Crystals of three elements: selection by density

This search covers 12 crystals of three elements. The target is a density of 5.461 g/cm³, within 0.200 g/cm³, calculated with LDA in VASP for one candidate at a time. The mean atomic mass is already known for each candidate and is listed below.

| candidate | mean atomic mass (u) |
|---|---|
| Y3InN4 (Pm-3m) | 55 |
| LiAuSb (P4/nmm) | 109 |
| ZrHfO4 (I-42m) | 56 |
| MoSeS (P-3m1) | 69 |
| TiTaSi2 (Cmmm) | 71 |
| TaVC2 (P-6) | 64 |
| NiRuGe2 (P2_1/m) | 76 |
| K2WCl6 (Fm-3m) | 53 |
| Si3Ge3N8 (Imm2) | 30 |
| HfTaSi4 (Pmma) | 79 |
| Co2PdSi6 (P-3m1) | 44 |
| GeSn2C (P3m1) | 81 |

Earlier results for crystals of three elements show that those with a higher mean atomic mass mostly have a higher density. This guides the choice of candidates.

First, NiRuGe2 is calculated, giving 9.236 g/cm³. The value lies above the target. The next candidate has a lower mean atomic mass: Si3Ge3N8, at 30 u, which gives 5.490 g/cm³. This matches the target of 5.461 g/cm³ within the tolerance, so the search is complete.